Search among crystals of space group R32 that contain oxygen for a given band gap

The question is which of 12 crystals of space group R32 that contain oxygen reaches a band gap of 1.300 eV, with a tolerance of 0.100 eV. Candidates are calculated individually with rSCAN in VASP 6.6.1. Before the present calculations, each structure was relaxed with PBEsol. For each candidate, the mean atomic mass is available in advance:

| candidate | mean atomic mass (u) |
|---|---|
| Sc2ZrPbO6 | 48.4 |
| La2ZrPbO6 | 67.2 |
| Y2ZrPbO6 | 57.2 |
| ScGaO3 | 32.5 |
| ZrAl2PbO6 | 44.8 |
| YAlO3 | 32.8 |
| GaIn3O6 | 51.0 |
| Al3GaO6 | 24.7 |
| AlInO3 | 38.0 |
| KBe2BO3F2 | 17.1 |
| ScAlO3 | 24.0 |
| ZrPbBi2O6 | 81.2 |

The candidates are crystals of space group R32 that contain oxygen. For such crystals of space group R32 that contain oxygen, earlier results link a higher mean atomic mass with a smaller band gap in most cases. The choice relies on this link. The first calculation, for KBe2BO3F2, yields a band gap of 6.849 eV. To bring the value down, ZrPbBi2O6 is calculated next, with a higher mean atomic mass of 81.2 u. It yields 1.281 eV. This crystal is the one that was looked for, and the search ends here.